I sought, among 12 crystals that contain indium, a crystal with an elastic constant C12 of 46.8 GPa within 5.0 GPa. The elastic constant C12 was computed with PBEsol in Quantum ESPRESSO, one candidate at a time.

From earlier calculations, the volume per atom of each candidate is already known. I list these values in the following table.

| candidate | structure | volume per atom (Å³) |
|---|---|---|
| ScInO3 | R3c | 12.1 |
| InF3 | R-3c | 15.2 |
| YAl2InN4 | I-4 | 13.2 |
| InCdSbS | R3m | 29.7 |
| ScIn3N4 | Pm-3m | 12.2 |
| Ti3InGe | Pm-3m | 20.2 |
| HfInAu2 | Heusler | 18.7 |
| InB3P4 | P-4m2 | 14.3 |
| TaInPt | half-Heusler | 19.8 |
| MgInAg2 | Heusler | 18.3 |
| AlIn3P4 | P-43m | 24.0 |
| Al3InP4 | I-42m | 21.5 |

My choice is guided by earlier results for crystals that contain indium, in which those with a larger volume per atom mostly show a lower elastic constant C12.

The first candidate is MgInAg2, with an elastic constant C12 of 79.8 GPa.

As the value is too high, I went on to Al3InP4, whose volume per atom of 21.5 Å³ is larger. The calculation gives 63.0 GPa.

A linear estimate from the last two results places the target near a volume per atom of 24.6 Å³. The closest remaining candidate is AlIn3P4 (24.0 Å³), which gives 56.5 GPa.

From the last two results, a linear estimate gives a volume per atom of about 27.7 Å³ for the target. The candidate left with the closest volume per atom is InCdSbS (29.7 Å³), and it gives 35.5 GPa.

The search therefore ends without a match. Taken together with the rule I followed in choosing candidates, the results so far place the wanted crystal at a volume per atom between 24.0 Å³ and 29.7 Å³, yet none of the candidates I have not tried falls in that interval. The nearest result came from AlIn3P4, at 56.5 GPa.